## Selecting from crystals that contain tungsten by target mean nearest-neighbour distance

Among 11 crystals that contain tungsten, the task is to find a crystal whose mean nearest-neighbour distance is 2.6289 Å to within 0.0300 Å. The mean nearest-neighbour distance is calculated with MACE-MPA-0, in MACE 0.3.16, candidate by candidate. Known values of mean atomic mass for all candidates are as follows.

| candidate | mean atomic mass (u) |
|---|---|
| CsScWMoO8 (P3m1) | 49 |
| HfTaWC3 (Imm2) | 97 |
| NbWMoSi6 (Fmm2) | 60 |
| TaW (P2_1/m) | 182 |
| WMoSbAsP2 (Cm) | 90 |
| TaNbW3 (I4mm) | 165 |
| TaW5N6 (C2/m) | 99 |
| TiW2 (Fmmm) | 139 |
| MnWAs (P4/nmm) | 105 |
| MnWAsP (P3m1) | 86 |
| Mg2WMoH4O10 (P1) | 27 |

Earlier results suggest that, within crystals that contain tungsten, the mean nearest-neighbour distance is mostly larger where the mean atomic mass is higher. This informs the next choice. The search starts with TaW, which gives 2.7787 Å. Too high, so the search moves to a lower mean atomic mass and takes TaNbW3, with 165 u. The result is 2.7725 Å. The last result is too high, so a crystal with a lower mean atomic mass comes next: TiW2, at 139 u. It gives 2.7347 Å. A straight line through the last two results puts the target at a mean atomic mass of about 66 u. Of those left, NbWMoSi6 comes nearest (60 u) and gives 2.6140 Å. This crystal is the one sought, and the search ends.